# Matching a target electron affinity within a set of films that contain iodine

We search 16 films that contain iodine for an electron affinity of 1.885 eV, within 0.100 eV, and calculate the electron affinity for one candidate at a time with PBE in Quantum ESPRESSO.

The following table shows the band gap of the candidates, which earlier calculations provide.

| candidate | crystal structure | film | band gap (eV) |
|---|---|---|---|
| BiSeI(010) | Pnma | 4.2 Å | 2.035 |
| Li2HIO(001) | Pnma | 13.2 Å | 3.751 |
| Cu3I2Br(100) | Imm2 | 8.5 Å | 1.477 |
| Cu2ICl(010) | Pmc2_1 | 14.0 Å | 1.001 |
| Sr2IBrCl2(11-20) | R3m | 4.8 Å | 4.090 |
| Ca2PI(11-20) | R-3m | 8.6 Å | 1.494 |
| MgHf2IN3(110) | P4/mmm | 4.5 Å | 1.290 |
| GaInBiI(10-10) | P6_3mc | 4.4 Å | 0.495 |
| LiI(10-10) | wurtzite | 4.0 Å | 4.755 |
| Cs6IClO2(11-20) | P-6m2 | 12.2 Å | 1.064 |
| Li4IN(11-20) | R-3m | 5.8 Å | 1.734 |
| LiPbIO(010) | C2/m | 10.1 Å | 2.631 |
| Cs2SnI6(111) | Fm-3m | 20.9 Å | 0.396 |
| Cs2PtI3Cl3(11-20) | R3m | 12.1 Å | 1.247 |
| KI(110) | CsCl type | 9.2 Å | 2.971 |
| CsInI2(10-10) | P-3m1 | 9.0 Å | 2.600 |

Earlier results show a trend for films that contain iodine. When their band gap is larger, their electron affinity is mostly smaller, so I let this guide the choice. We start with Cu3I2Br(100), whose electron affinity comes out at 3.278 eV. Because the result is too high, we move to a larger band gap and choose KI(110) (2.971 eV). Its result is 2.010 eV. With the result above the target, we turn to a larger band gap. The candidate Li2HIO(001) has a band gap of 3.751 eV and gives 2.029 eV. With Li2HIO(001), the result moves the wrong way, contrary to the rule of thumb. This shows that more than the band gap matters, so we keep searching. Because the result is too high, we move to a larger band gap and choose Sr2IBrCl2(11-20) (4.090 eV). Its result is 2.262 eV. Instead of approaching the target, the result for Sr2IBrCl2(11-20) moves away from it. So the band gap is only part of the picture, and we carry on. To bring the result down, we look for a crystal with a larger band gap. LiI(10-10), at 4.755 eV, gives 1.866 eV. That is close enough to 1.885 eV, and the search ends with this crystal.